The aim is to find the biaxial strain in the (001) plane at which GeC (zinc blende) has an electronic permittivity of 8.06 (tolerance 0.02). Calculations were run with PBEsol in VASP. The available settings are limited to -2, -1, 0, +1 and +2 %.

A first calculation at +2 % returns 8.17. The first run used a setting at one end of the available range, and its value was too high. Only settings on one side therefore remain, and the next is 0 %, which gives 7.96. From a linear estimate the target should lie at roughly +1.0 %. The run is made at +1 %, the closest available setting, and returns 8.05. The result falls within the tolerance, which completes the search.